### Setting the minimum optical phonon frequency of Co4Si3Ge (R3) by pressure

At what pressure does the minimum optical phonon frequency of Co4Si3Ge (R3) reach 158.91 cm⁻¹, within 1.00 cm⁻¹? Calculations with SevenNet-0 in SevenNet 0.13.0 answer this. Only 0, 4, 8 and 16 GPa are open to calculation.

The first run, at 0 GPa, gives 149.42 cm⁻¹.
The result is too low, and the first run sat at the edge of the range. So only one direction is left. Running 4 GPa gives 155.20 cm⁻¹.
A straight line through the last two results points to 6.6 GPa. The nearest setting we can use is 8 GPa. It gives 160.95 cm⁻¹.
The search ends without a match. The target, 158.91 cm⁻¹, lies between the results for 4 GPa and 8 GPa, and both miss the tolerance. Closest: 8 GPa, giving 160.95 cm⁻¹. Linear interpolation puts the target near 6.6 GPa.

Below is every run so far, listed in order of execution.

```
pressure (GPa)  min. optical phonon at Γ (cm⁻¹)
0                                        149.42
4                                        155.20
8                                        160.95
```